A crystal with a chosen density of states near the Fermi level among crystals that contain yttrium

The question is which of 14 crystals that contain yttrium reaches a density of states near the Fermi level of 0.67 states/eV per atom, within 0.05 states/eV per atom. Each candidate is calculated in turn, with LDA in CP2K 2026.2. For each candidate, earlier calculations provide the mean nearest-neighbour distance. These values are listed below.

| candidate | mean nearest-neighbour distance (Å) |
|---|---|
| NaYBi6 (P4/mmm) | 3.3806 |
| YCd (CsCl type) | 3.1553 |
| YAg (CsCl type) | 3.0641 |
| YSc2N3 (I4/mmm) | 2.1947 |
| YSc2N3 (P-3m1) | 2.2664 |
| YB6 (Pm-3m) | 1.8011 |
| YIn (CsCl type) | 3.1679 |
| YZn (CsCl type) | 3.0086 |
| YTl (CsCl type) | 3.1978 |
| YHg (CsCl type) | 3.1314 |
| YC2 (P6/mmm) | 1.9641 |
| YScAs2 (P4/mmm) | 2.7680 |
| YSbTe4 (P-6m2) | 3.0407 |
| YMgGe (Cmcm) | 2.8245 |

Among crystals that contain yttrium, a larger mean nearest-neighbour distance mostly goes with a higher density of states near the Fermi level, according to earlier results. We use this to choose the next candidate.

1. YC2 is calculated first. The density of states near the Fermi level is 0.35 states/eV per atom.
2. Below the target. Next candidate: YSc2N3 (P-3m1), with a larger mean nearest-neighbour distance of 2.2664 Å. Result: 0.03 states/eV per atom.
3. This step went away from the target, although the rule of thumb said otherwise. So the mean nearest-neighbour distance does not explain everything. YSc2N3 (P-3m1) is set aside, and the search continues. To bring the value up, the search moves to a larger mean nearest-neighbour distance. With 3.0641 Å, YAg is chosen, and it gives 0.66 states/eV per atom.

It meets the target of 0.67 states/eV per atom within the tolerance. The search stops after three runs.